Among 11 crystals of space group Pbcn, we look for one with a maximum zone-centre phonon frequency without LO shift of 821 cm⁻¹, within 10 cm⁻¹, calculating the maximum zone-centre phonon frequency without LO shift with r2SCAN in the unnamed plane-wave code for one candidate at a time.

Each candidate's volume per atom is already available from earlier calculations, and we list these values here.

| candidate | volume per atom (Å³) |
|---|---|
| TaAlO4 | 10.009 |
| HfO2 | 12.254 |
| MgH2 | 9.881 |
| In2O3 | 12.341 |
| SnS2 | 22.454 |
| NbAlO4 | 10.034 |
| SnO2 | 11.863 |
| W2C | 12.441 |
| ZnTe2O5 | 14.651 |
| GeO2 | 9.126 |
| TiO2 | 10.220 |

In earlier results for crystals of space group Pbcn, candidates with a larger volume per atom mostly had a lower maximum zone-centre phonon frequency without LO shift, so we let the volume per atom steer the search.

We begin with NbAlO4, whose maximum zone-centre phonon frequency without LO shift comes out at 857 cm⁻¹. This is too high, so we turn to a crystal with a larger volume per atom: TiO2, whose volume per atom is 10.220 Å³. It gives 823 cm⁻¹. This meets the target of 821 cm⁻¹ within the tolerance, so the search ends with this crystal.